A crystal with a chosen ionisation energy, picked from films with (11-20) faces

Search over 10 films with (11-20) faces for an ionisation energy of 5.56 eV, within 0.08 eV. Method: PW91. Program: GPAW 26.7.0. One candidate per run. Geometries were not relaxed here. They were taken from a relaxation with PBE. Known band gap, taken from earlier calculations, per candidate:

```
candidate          crystal structure    film  band gap (eV)
Ge2SnTe2Se(11-20)               P3m1   4.2 Å           0.84
K4ZnP2(11-20)                   R-3m  14.2 Å           0.46
AlGaAsN(11-20)                   R3m   7.1 Å           0.78
ZnCdSeS(11-20)                  P3m1   4.1 Å           2.65
AlIn2AsP2(11-20)                P3m1   8.3 Å           1.44
SnPbTeS(11-20)                   R3m   6.6 Å           0.46
In2BiSb(11-20)                   R3m   7.2 Å           0.26
AgBiS2(11-20)                   R-3m   4.0 Å           1.38
GaAlP2(11-20)                   P3m1   7.8 Å           1.97
NaHClF(11-20)                    R3m  10.2 Å           4.78
```

Earlier results for films with (11-20) faces show that a larger band gap mostly goes with a higher ionisation energy. This guides the choice.

Starting with Ge2SnTe2Se(11-20) gives an ionisation energy of 4.84 eV.

The result is below the target. GaAlP2(11-20) has a larger band gap (1.97 eV) and is tried next. It gives 5.66 eV.

A straight line through the last two results puts the target at a band gap of about 1.83 eV. Of the candidates left, AlIn2AsP2(11-20) comes nearest, with 1.44 eV. It gives 5.27 eV.

No match found. Going by the results so far and the search rule, the wanted crystal should have a band gap from 1.44 eV to 1.97 eV. No untried candidate has a band gap in this range. The closest result was 5.66 eV, for GaAlP2(11-20).